The aim here is to find the biaxial strain in the plane normal to [001] for which MoS2 (3R-MoS2 type) has a volume per atom of 18.62 Å³, to within 0.10 Å³. Calculations were carried out with the unnamed code at the r2SCAN+rVV10 level. Runs are available at -4.13, -2.91, -2.36, -1.86, -1.04, -0.99, -0.54, 0, +2.28 and +4.24 % and at no other settings.

The first run, at 0 %, gives 18.03 Å³. The value obtained so far is too low. Since stretching a crystal usually gives it more volume, the next run was made at +2.28 %, which gives 18.62 Å³. This meets the target within the tolerance, and the search is therefore complete.